# Setting the bulk modulus of SnTe (rock salt) by means of the share of Te replaced by Se

The question here is at which share of Te replaced by Se the bulk modulus of SnTe (rock salt) reaches 44.1 GPa, within 0.5 GPa. I answered it with PBE calculations in CP2K 2026.2. Only a fixed set of settings could be run, namely 0, 25, 50, 75 and 100 %.

A first run at 75 % resulted in 47.0 GPa. The result lay above the target, and with only one run the direction was unclear. A run at 25 % gave 41.9 GPa. From a straight line through the previous two runs, I estimated about 47 %. The nearest setting available was 50 %, where the value came out as 44.3 GPa. This is within the tolerance, so the search ended there after three runs.